# Finding the pressure that gives ZnO (wurtzite) a chosen band gap

At what pressure does the band gap of ZnO (wurtzite) reach 0.85 eV, to within 0.01 eV? We answer this with calculations using LDA in VASP. Calculations can only be run at the following settings: 0, 4, 8 and 12 GPa.

At 0 GPa, the first calculation gives 0.79 eV. At the extreme setting the value is too low. With no setting further out to try, the search has to continue on the opposite side, and 4 GPa is the next candidate. Its result is 0.82 eV.

From a straight line through the two most recent points, the target lies near 8.0 GPa. At 8 GPa, the nearest available setting, the result is 0.86 eV. As this falls within the tolerance, we stop the search, having made three runs in total.